We seek, among 12 point defects in crystals that contain carbon, a crystal whose change in volume per atom is 2.0 %, to within 0.2 %. Candidates are calculated one after another with PBE in VASP.

The table below lists the distance to the site's neighbours of each candidate, as known from earlier calculations.

\begin{tabular}{lrrr}
\hline
candidate & crystal structure & defect & mean distance to neighbours (Å) \\
\hline
Ti3NbAl2C2 & P3m1 & 25\% Ge & 2.76 \\
SiGe2C3 & Cm & Sb-doped, cell of 36 atoms & 2.23 \\
ZrTi2VC4 & Pmmm & Mn-doped, cell of 32 atoms & 2.14 \\
TiSi4C5 & R3m & P-doped, cell of 40 atoms & 2.18 \\
Zr2SnC & P6\_3/mmc & 25\% Sc & 2.31 \\
Si5SnC6 & P31m & Ge-doped, cell of 36 atoms & 2.00 \\
WMoC2 & P-3m1 & 25\% In & 2.33 \\
SrHfCO & R3m & N-doped, cell of 28 atoms & 2.47 \\
Nb3VC2N2 & P-6m2 & 16.7\% Bi & 2.81 \\
GeC7 & P-43m & Si-doped, cell of 64 atoms & 1.77 \\
SiGePbC & P3m1 & 11.1\% Sb & 2.58 \\
Hf3Nb3Al2C4 & P-3m1 & Si-doped, cell of 36 atoms & 2.44 \\
\hline
\end{tabular}

Among point defects in crystals that contain carbon, a larger distance to the site's neighbours has mostly gone with a larger change in volume per atom in earlier results. The search uses this to choose among the candidates.

For Si-doped GeC7, the first candidate, the calculation yields -0.5 %. Too low a result points to a crystal with a larger distance to the site's neighbours. The choice is Ge-doped Si5SnC6, with 2.00 Å. It yields 0.8 %. The straight line through the previous two results points to a distance to the site's neighbours of about 2.21 Å. The nearest candidate left is Sb-doped SiGe2C3, whose distance to the site's neighbours is 2.23 Å. The result is 1.9 %. This meets the target of 2.0 % within the tolerance. The crystal sought has been found after three runs.